Which of the crystals of three elements has the wanted minimum direct gap

Which of 13 crystals of three elements has a minimum direct gap of 1.5 eV, within 0.1 eV? We calculate the minimum direct gap for one candidate at a time with r2SCAN+rVV10 in VASP. All crystal structures had been relaxed with rVV10 before these calculations.

We already have the mean atomic mass for all candidates. The table lists it.

| candidate | structure | mean atomic mass (u) |
|---|---|---|
| ZrPtS4 | P2/m | 69.1 |
| CrMoS4 | P-6m2 | 46.0 |
| MoTeSe | P-3m1 | 100.8 |
| Ge2As2Te5 | P-3m1 | 103.7 |
| HfIn2Se3 | P2_1/m | 107.5 |
| AlBN2 | Pmma | 16.5 |
| CdSnO2 | Cmc2_1 | 65.8 |
| W4Te5S3 | P3m1 | 122.5 |
| GeBi2Te4 | R3m | 143.0 |
| Sc2Ge2Te5 | P-3m1 | 97.0 |
| GeSnO2 | Pmn2_1 | 55.8 |
| Pt2SeS3 | P3m1 | 94.2 |
| WMoTe4 | P-6m2 | 131.7 |

Earlier results on crystals of three elements show mean atomic mass and minimum direct gap moving in opposite directions in most cases. So a higher mean atomic mass points to a smaller minimum direct gap.

First comes GeSnO2, with a result of 2.3 eV.

The result exceeds the target, so a higher mean atomic mass is needed. Sc2Ge2Te5 has 97.0 u and gives 0.8 eV.

A linear estimate from the last two points gives a mean atomic mass of about 77.8 u. Of those left, ZrPtS4 comes nearest, with 69.1 u. It gives 1.0 eV.

The result falls short of the target, so a lower mean atomic mass is needed. CdSnO2 has 65.8 u and gives 1.5 eV.

So this crystal is the one. The search took four runs.